**Progress on finding the strain along [100] under uniaxial stress that gives Fe4Co5Ni (P4/mmm) the wanted uniaxial stress**

At what strain along [100] under uniaxial stress does the uniaxial stress of Fe4Co5Ni (P4/mmm) come to -4.537 GPa, within 0.300 GPa? To answer this, we ran calculations with PBEsol in VASP at a sequence of settings. Our runs are restricted to -3, -1.5, +1.5 and +3 %, which means any answer must come from among these points.

At +3 %, the first calculation returned 2.235 GPa.

The value obtained so far was too high, and since more stretching needs more tensile stress, the search moved to -1.5 %, which gave -2.151 GPa.

From a linear estimate based on the last two runs we expected the target at about -3.9 %, so we ran at -3 %, the closest setting available, and obtained -4.636 GPa.

This lies within the tolerance, so the search ended here after three runs.